Which biaxial strain in its plane gives HfPt3Se8 (single layer) an electron affinity of 4.688 eV, to within 0.007 eV? We find out by calculating with PBEsol in GPAW. Here the calculations cover 0, +0.8, +1.6 and +2.4 % and no other settings.

We start at 0 % and get 4.632 eV. Starting at an end of the range, we get a value that is too low. That leaves one direction to search in. +1.6 % comes next and gives 4.702 eV.

Now the target sits between the results at 0 % and +1.6 %, so we run +0.8 %, which lies between them, and get 4.666 eV. Here the search runs out of settings. 4.688 eV sits between what +0.8 % and +1.6 % give, and those two are neighbours, but each falls outside the tolerance. The best we have is +1.6 % at 4.702 eV. A straight line between their results crosses 4.688 eV near +1.29 %.